Finding the pressure at which Al2BN3 (P6_3mc) has the wanted minimum direct gap

The question for Al2BN3 (P6_3mc) is at which pressure its minimum direct gap reaches 4.86 eV, within 0.02 eV. We answer it with LDA calculations in ABINIT 10.8.3. The crystal structures were relaxed beforehand with r2SCAN, a different method from the one used for these values. We can run the calculation at 0, 4, 8 and 12 GPa, but not at settings between these values.

A first run at 0 GPa yields 4.72 eV.

The first run already used the setting at the end of the range, and its value came out too low. Only settings on one side remain, so the next run used 4 GPa, which gave 4.87 eV.

That result falls inside the tolerance, and the search ends after two runs.

If we interpolate between the runs, the setting for exactly 4.86 eV comes out near 3.73 GPa.